RuMo (WC type): solving for the strain along [11-20] under uniaxial stress at a wanted volume per atom

Calculations with PBEsol in GPAW were used to find the strain along [11-20] under uniaxial stress at which the volume per atom of RuMo (WC type) is 14.379 Å³, within 0.010 Å³. Only -2, -1, 0, +1 and +2 % can be run, and nothing in between.

Starting at -1 % gives 14.226 Å³. The value so far is too low. Since stretching a crystal usually gives it more volume, the next setting to try is +1 %, which gives 14.328 Å³. A straight-line estimate through the last two runs gives about +2.0 %. Running the nearest setting, +2 %, yields 14.375 Å³. This meets the target within the tolerance. Total: three runs.